I want to find, among 9 crystals of space group I-4, one with a band gap of 3.301 eV, within 0.200 eV. I compute the candidates one after another with PBEsol in SIESTA. The crystal structures were relaxed beforehand with PBE. The mean atomic mass is already known for each candidate:

| candidate | mean atomic mass (u) |
|---|---|
| ZrSi5N8 | 24.55 |
| GaAuGeTe4 | 121.39 |
| HfSi5N8 | 30.78 |
| SiGe4SnN8 | 39.24 |
| TiSi5N8 | 21.45 |
| HfSnTe4 | 134.60 |
| GaPO4 | 27.45 |
| ZrHfSi2O8 | 37.82 |
| Hf5GeN8 | 76.94 |

Guide for the search: among crystals of space group I-4, earlier results show that a higher mean atomic mass mostly comes with a smaller band gap.

Run 1: GaPO4, with a band gap of 4.652 eV. Too high. The next candidate has a higher mean atomic mass: Hf5GeN8 (76.94 u). The result is 1.685 eV. A straight line through the last two results puts the target at a mean atomic mass of about 49.98 u. Among the remaining candidates, SiGe4SnN8 comes nearest (39.24 u). It gives 1.383 eV. The result for SiGe4SnN8 moved away from the target, against the rule of thumb. The mean atomic mass is clearly not all that counts. I continue the search. Since the result falls short of the target, I choose HfSi5N8, with a lower mean atomic mass of 30.78 u. It yields 3.251 eV. This crystal is the one I was looking for, so the search ends here.